# Screening of point defects in crystals that contain titanium by substitution energy

This section looks for a substitution energy of 2.48 eV, to within 0.20 eV, among 10 point defects in crystals that contain titanium. The substitution energy of each candidate is computed separately with r2SCAN in VASP. Earlier calculations give the distance to the site's neighbours for every candidate, as shown in the following table.

<table>
<tr><th>candidate</th><th>crystal structure</th><th>defect</th><th>mean distance to neighbours (Å)</th></tr>
<tr><td>Ti4As3</td><td>I-43d</td><td>Ga-doped, cell of 28 atoms</td><td>2.679</td></tr>
<tr><td>Zr3TiO8</td><td>I-42m</td><td>N-doped, cell of 24 atoms</td><td>2.183</td></tr>
<tr><td>TiSiO4</td><td>F-43m</td><td>Al-doped, cell of 24 atoms</td><td>1.740</td></tr>
<tr><td>TiMo7</td><td>Cmmm</td><td>Ta-doped, cell of 32 atoms</td><td>2.744</td></tr>
<tr><td>Ti4Nb3Al9</td><td>P4/mmm</td><td>Mg-doped, cell of 32 atoms</td><td>2.860</td></tr>
<tr><td>Zr4Ti4N5</td><td>P-4m2</td><td>V-doped, cell of 26 atoms</td><td>2.192</td></tr>
<tr><td>TiN</td><td>rock salt</td><td>B-doped, cell of 32 atoms</td><td>2.127</td></tr>
<tr><td>HfTi3C2N2</td><td>P4/mmm</td><td>Sn-doped, cell of 32 atoms</td><td>2.251</td></tr>
<tr><td>Ti2SbP</td><td>P6_3/mmc</td><td>Ge-doped, cell of 32 atoms</td><td>2.714</td></tr>
<tr><td>HfTi2CN2</td><td>P3m1</td><td>Zr-doped, cell of 24 atoms</td><td>2.264</td></tr>
</table>

For point defects in crystals that contain titanium, earlier results indicate that the substitution energy is mostly lower where the distance to the site's neighbours is larger. The choice of candidates follows this.

A first calculation for Mg-doped Ti4Nb3Al9 gives 1.19 eV.

Below the target, the search moves to a smaller distance to the site's neighbours and takes Ge-doped Ti2SbP (2.714 Å). This gives 0.46 eV.

Against the rule of thumb, the value for Ge-doped Ti2SbP departs from the target. The distance to the site's neighbours is therefore only a partial guide, and the search continues. Being below the target, this calls for a smaller distance to the site's neighbours. Zr-doped HfTi2CN2, at 2.264 Å, gives 0.28 eV.

Contrary to the rule of thumb, Zr-doped HfTi2CN2 lies further from the target. The distance to the site's neighbours alone does not decide the result, and the search goes on. Being below the target, this calls for a smaller distance to the site's neighbours. Al-doped TiSiO4, at 1.740 Å, gives 2.60 eV.

The crystal matches the target value 2.48 eV within the tolerance, which ends the search.